Finding the pressure that gives Zr2HfO6 (I4/mmm) a chosen minimum direct gap

The task is to find the pressure at which Zr2HfO6 (I4/mmm) has a minimum direct gap of 3.58 eV, to within 0.01 eV. The calculations use BLYP in VASP. Only the following settings are available for runs: 0, 1.5, 3, 4.5 and 6 GPa.

We begin at 0 GPa and obtain 3.52 eV.

An initial calculation at the limit of the range gave a value below the target. Only settings in one direction are therefore left, and 3 GPa follows with 3.56 eV.

The linear estimate from the last two runs is about 4.5 GPa. The nearest setting we can use is 4.5 GPa, and it yields 3.58 eV.

The value falls within the tolerance, so no further runs are needed. In all, the search took three runs.

It helps to see all the runs together. The table gives them in the order in which they were done.

| pressure (GPa) | minimum direct gap (eV) |
|---|---|
| 0 | 3.52 |
| 3 | 3.56 |
| 4.5 | 3.58 |